## Tuning of CoPt2Rh (C2/m) toward a target volume per atom by means of the strain along [001] under uniaxial stress

The strain along [001] under uniaxial stress at which the volume per atom of CoPt2Rh (C2/m) reaches 14.48 Å³, within 0.01 Å³, is determined from calculations with SevenNet-l3i5 in SevenNet 0.13.0. The set of settings for which runs are possible is limited to -2, -1, 0, +1 and +2 %.

The initial run is performed at 0 % and gives 14.45 Å³.

It is known that stretching a crystal usually gives it more volume. With the value so far too low, +1 % was therefore calculated next, giving 14.48 Å³. This is within the tolerance of the target, 14.48 Å³, and the search was ended after two runs.